Calculations with PBEsol in VASP were used to find at which biaxial strain in the (0001) plane the volume per atom of Na3Sb (P6_3/mmc) came to 29.08 Å³, within 0.08 Å³. The runs were restricted to the following settings: -1.5, -0.75, 0, +0.75 and +1.5 %.

The run at 0 % came first and gave 28.72 Å³.

+0.75 % was tried next and gave 29.12 Å³. It had been chosen because the value was too low and because stretching a crystal usually gives it more volume. This lay within the tolerance, and no further settings were tried.